# Search among sheets that contain chlorine for a specified value of the electron affinity

The task is to identify which of 13 sheets that contain chlorine has an electron affinity of 2.8 eV within 0.1 eV. Candidates are calculated one after another with LDA, using GPAW. The structures used here were obtained from a previous relaxation with PBE+D3(BJ).

For each candidate, the band gap has been obtained in earlier calculations. These values are collected in the table below.

```
candidate          form  band gap (eV)
CdHgCl4        2 layers          2.446
TiNiCl6        2 layers          1.006
AlGaCl6        2 layers          3.614
LiGaCl4        3 layers          3.001
CdCl2          5 layers          3.217
InAgCl4        2 layers          1.722
AlAgCl4        3 layers          2.690
ZnCd2Cl6   single layer          3.940
TiCdCl6    single layer          1.916
BiClO      single layer          2.548
MgCdCl4        2 layers          3.883
MgCl2          4 layers          5.349
MgZnCl4        4 layers          4.143
```

Among sheets that contain chlorine, earlier results indicate that the electron affinity is mostly smaller where the band gap is larger. This trend was used in selecting candidates.

For CdHgCl4, the first candidate, the electron affinity is calculated to be 5.4 eV.

Since the value is too high, the search moves to a larger band gap. For MgCl2, with 5.349 eV, 2.9 eV is obtained.

As this value lies within the tolerance of the target, the search among the crystals was concluded with this candidate.